Which of 9 crystals that contain oxygen has a maximum zone-centre phonon frequency without LO shift of 754.95 cm⁻¹, within 10.00 cm⁻¹? Calculations with WC in Quantum ESPRESSO are run for one candidate at a time.

Previous calculations have determined the volume per atom of all candidates. The table gives these results.

| candidate | structure | volume per atom (Å³) |
|---|---|---|
| Bi2SeO2 | I4/mmm | 18.29 |
| ZnO | zinc blende | 11.80 |
| Ca3GeO | Pm-3m | 20.36 |
| TiGeO3 | cubic perovskite | 11.35 |
| Ca3PbO | Pm-3m | 22.11 |
| Ca3SiO | Pm-3m | 20.23 |
| HgO | zinc blende | 17.72 |
| ScAlO3 | R-3c | 9.46 |
| Ca3SnO | Pm-3m | 21.79 |

In crystals that contain oxygen, the maximum zone-centre phonon frequency without LO shift and the volume per atom have mostly varied in opposite directions in earlier results. The search relies on this tendency when choosing candidates.

For the first candidate, HgO, the maximum zone-centre phonon frequency without LO shift is 175.66 cm⁻¹. This result is too low. A crystal with a smaller volume per atom is taken next. This is TiGeO3, with a volume per atom of 11.35 Å³, and it gives 578.11 cm⁻¹. Since the result is too low, a candidate with a smaller volume per atom is chosen. ScAlO3 has a volume per atom of 9.46 Å³ and gives 749.71 cm⁻¹. This is the crystal that was looked for. No further candidate needs to be examined.